Finding the number of layers at which SnSe (Pnma) reaches a target ionisation energy

This search varies the number of layers for SnSe (Pnma) until its ionisation energy comes within 0.004 eV of 4.538 eV. Each run uses r2SCAN in VASP. The geometries are those relaxed beforehand with rev-vdW-DF2. Runs are possible only at 1, 2, 3 and 4 layers.

A run at 2 layers opens the search with 4.524 eV.
That is too low. One run does not show which way to go, so a second run follows at 1 layer. It gives 4.439 eV.
The change goes the wrong way. On the other side, at 3 layers, the value is 4.539 eV.
The value falls within the tolerance. No further run is needed.